This search covers 10 crystals of three elements. The aim is a band gap of 6.333 eV, with a tolerance of 0.200 eV, and the band gap is computed with WC in GPAW for one candidate at a time. The crystal structures were relaxed beforehand with HSE06, a different method from the one used for these values. The candidates and their known mean atomic mass are listed in the table.

```
candidate  structure  mean atomic mass (u)
Ga4Te5Se          P1                  99.6
GaInP2          P3m1                  61.6
ZnGeP2         I-42d                  50.0
AlCuTe2        I-42d                  86.4
In2Ge2O7        C2/m                  44.3
HfSiO4      I4_1/amd                  45.1
ZrSiSe4     I4_1/amd                  72.5
Ga2TeSe2          P1                  85.0
KNbO3           P4mm                  36.0
SrGeF6         Fm-3m                  34.3
```

Earlier results for crystals of three elements show that those with a higher mean atomic mass mostly have a smaller band gap. We use this to guide the choice of candidates.

We started with Ga2TeSe2, which gives 1.042 eV. Since the value is too low, we picked SrGeF6, which has a lower mean atomic mass of 34.3 u. The result is 6.264 eV. This is within the tolerance, so this crystal is the one sought.